This search goes through 13 crystals that contain tungsten until one reaches a formation energy of -0.3103 eV/atom within 0.0300 eV/atom. Calculations use PBE in GPAW 26.7.0, one candidate at a time.

The volume per atom of each candidate is known from earlier calculations:

```
candidate	structure	volume per atom (Å³)
RuWMo2	Heusler	15.49
PtW3Si5	Imm2	14.23
HfWSi	P3m1	18.02
TaWB4	P-6m2	9.52
VW	Cmmm	14.84
NiWO4	P2/c	10.86
Al3WN2	Imm2	11.60
NbWCN	R3m	10.86
Ta2PtWSi4	Pm	15.22
CrWB4	P-6m2	8.56
HfWSi	half-Heusler	19.90
TaNbW12	Cmmm	16.37
NbW3Si7Ge	I4mm	14.16
```

The choice of candidate follows a trend seen in earlier results for crystals that contain tungsten: a larger volume per atom mostly comes with a higher formation energy.

First, TaNbW12 is calculated, giving a formation energy of -0.0442 eV/atom.

That is too high, so a crystal with a smaller volume per atom comes next: VW, with a volume per atom of 14.84 Å³. It gives -0.0600 eV/atom.

Too high. The next candidate, NbW3Si7Ge, has a smaller volume per atom of 14.16 Å³ and gives -0.3161 eV/atom.

This crystal matches the target of -0.3103 eV/atom, and the search ends after three runs.